Which of 13 crystals of space group Pmm2 has a mean nearest-neighbour distance of 2.7758 Å, within 0.0200 Å? We calculate the mean nearest-neighbour distance with MACE-MPA-0 in MACE, one candidate at a time.

For every candidate, we already know the mean atomic mass:

```
candidate,mean atomic mass (u)
CrFeCoNi,56
BaZr2SnO6,53
Ta3Nb3Ga2,120
RhIr5,177
Cu6Ag6Sn3Sb,94
Zr3Hf4Mn,130
TaReMo2P4,85
Cu3Pd3Sn2,93
Ta3VS10,65
NbWC2,75
CoAgAu2,140
ZrHf2NbN4,75
MnFe2Co7Pt2,81
```

In crystals of space group Pmm2, mean atomic mass and mean nearest-neighbour distance mostly rise together: a higher mean atomic mass goes with a larger mean nearest-neighbour distance. Earlier results show this, and we use it here.

We start with Zr3Hf4Mn. The result is 2.9588 Å. Above the target. Next candidate: Cu6Ag6Sn3Sb, with a lower mean atomic mass of 94 u. Result: 2.7875 Å. This crystal meets the target of 2.7758 Å. The search ends after two runs.